## Finding the biaxial strain in the (110) plane that gives CuCl (zinc blende) the volume per atom we want

We now use tblite 0.8.0 and GFN1-xTB to find out at what biaxial strain in the (110) plane the volume per atom of CuCl (zinc blende) comes to 21.02 Å³, allowing a tolerance of 0.02 Å³. Each calculation has to use one of the settings listed here: -1.5, -0.75, 0, +0.75 and +1.5 %.

Our first calculation is at 0 %. The result is 20.89 Å³. With the value currently too low, we can use the fact that stretching a crystal usually gives it more volume. This points us to +0.75 %, which gives 21.01 Å³. That is close enough to the target of 21.02 Å³, and we can stop.